To find the crystal among 12 crystals that contain strontium whose maximum zone-centre phonon frequency without LO shift is 534.2 cm⁻¹, within 20.0 cm⁻¹, the candidates were calculated one by one with VASP 6.6.1 at the PBEsol level.

The bulk modulus of each candidate is already known from earlier calculations and is listed in the table below.

\begin{tabular}{lr}
\hline
candidate & bulk modulus (GPa) \\
\hline
SrZrO3 (P4/mbm) & 155.0 \\
Sr2CaO3 (P-3m1) & 99.6 \\
Sr2CuO3 (Immm) & 107.7 \\
Sr3ZnO4 (Pm-3m) & 101.3 \\
Sr4SeS3 (Pm-3m) & 51.0 \\
BaSrSn (half-Heusler) & 24.1 \\
SrAl4 (I4/mmm) & 57.6 \\
SrSnO3 (cubic perovskite) & 156.8 \\
Sr6TiO8 (Fm-3m) & 97.7 \\
KSr2AsI2 (P-6m2) & 23.7 \\
SrSi2 (P4\_132) & 63.2 \\
Sr2MgS3 (P-3m1) & 59.5 \\
\hline
\end{tabular}

Among crystals that contain strontium, previous results suggest that when the bulk modulus is higher, the maximum zone-centre phonon frequency without LO shift is mostly higher too, so this relation was used to select candidates. I started with Sr2MgS3, and its maximum zone-centre phonon frequency without LO shift comes out as 311.4 cm⁻¹. As this is too low, a crystal with a higher bulk modulus was needed, so Sr2CuO3 (bulk modulus of 107.7 GPa) came next and gave 528.7 cm⁻¹. This value is sufficiently close to the target, so this crystal is the one the search was aiming for.